For NiPtSi2 (Pmc2_1), we look for the biaxial strain in the (001) plane that brings the volume per atom to 13.66 Å³, within 0.02 Å³. Each run uses PET-OMat-S in UPET 0.3.1. The runs are limited to -2.25, -1.5, -0.75 and 0 %, and nothing in between.

Our first try is at 0 %, and it comes out at 13.70 Å³.

Right now we are too high. Here the physics helps: stretching a crystal usually gives it more volume. That points us to -1.5 %, which gives 13.51 Å³.

We now have the target between -1.5 % and 0 %, so the next run is at -0.75 %. It gives 13.60 Å³.

Between -0.75 % and 0 % there is no other setting, and the target of 13.66 Å³ lies between their results. Neither is within the tolerance, so we report the closer one, 0 %, with 13.70 Å³. Linear interpolation puts the target at about -0.30 %.